At which biaxial strain in the (001) plane does the band gap of ZnCdTe2 (P-4m2) come to 0.87 eV, within 0.01 eV? This is determined with PBEsol in Elk. Structures relaxed previously with LDA were used for these calculations. No settings other than 0, +1.2, +2.4 and +3.6 % were considered in the runs.

At 0 %, the first run yields 1.00 eV. A value that is too high was obtained in the first run, which used the extreme setting. Only one side is therefore left, and +2.4 % is run next, giving 0.95 eV. Since the last step fell short, the setting is moved further in the same direction, to +3.6 %. This yields 0.87 eV. The target of 0.87 eV is met within the tolerance, and the search is stopped.